**Matching a wanted volume per atom within a set of crystals of three elements**

Which of these 12 crystals of three elements has a volume per atom of 8.99 Å³, within 0.60 Å³? To find out, we calculate the volume per atom candidate by candidate, with SevenNet-l3i5+D3(BJ) in SevenNet 0.13.0. We already know the mean atomic mass of each crystal, and the table gives these values.

\begin{tabular}{lrr}
\hline
candidate & structure & mean atomic mass (u) \\
\hline
AlInAs2 & P-4m2 & 73 \\
Sn3PbO4 & I4mm & 78 \\
GaInN2 & P3m1 & 53 \\
MgZn4O5 & R3m & 37 \\
GaAlAs2 & P-4m2 & 62 \\
CsRbCl2 & P4/mmm & 72 \\
ScInO3 & P3m1 & 42 \\
SiGeO4 & P2\_1/c & 27 \\
ScInN2 & P-4m2 & 47 \\
Al2AsP & R3m & 40 \\
TaBiO4 & Cmc2\_1 & 76 \\
LuAl3O6 & R-3 & 35 \\
\hline
\end{tabular}

To choose among the candidates, we use a trend seen in earlier results for crystals of three elements: those with a higher mean atomic mass mostly show a larger volume per atom.

We begin with AlInAs2, which gives 25.62 Å³. This is too high, so we turn to a crystal with a lower mean atomic mass: LuAl3O6, whose mean atomic mass is 35 u. It gives 9.70 Å³. Since the value is too high, the next candidate should have a lower mean atomic mass. We take SiGeO4, with 27 u, which gives 8.65 Å³. That matches the target of 8.99 Å³, so this is the crystal we wanted, and the search is complete after three runs.